# Search over pressure for a target change in volume per atom in PtSe2 (CdI2 type)

For PtSe2 (CdI2 type), runs with LDA in VASP search for the pressure that brings the change in volume per atom to -2.08 %, within 0.09 %. Runs are possible only at 0.5, 1, 1.5 and 2 GPa.

First run: 2 GPa, giving -2.62 %. Starting from an extreme setting gave a value that was too low. That leaves settings on one side only, and 1.5 GPa comes next, with a result of -2.03 %.

The target of -2.08 % is met within the tolerance, and the search is complete after two runs. Between the runs, an interpolation places exactly -2.08 % at about 1.542 GPa.